Calculations with Stillinger-Weber in LAMMPS are used to find at which pressure the volume per atom of ZnCd2SeS2 (P3m1) comes to 22.12 Å³, within 0.09 Å³. Runs are possible only at 0, 1.5, 3, 4.5 and 6 GPa.

We start at 3 GPa. The result is 22.99 Å³. The current result is too high. It is known that pressure lowers the volume per atom. This points to 6 GPa, which gives 22.12 Å³. This value is within the tolerance of the target. The search took two runs in total.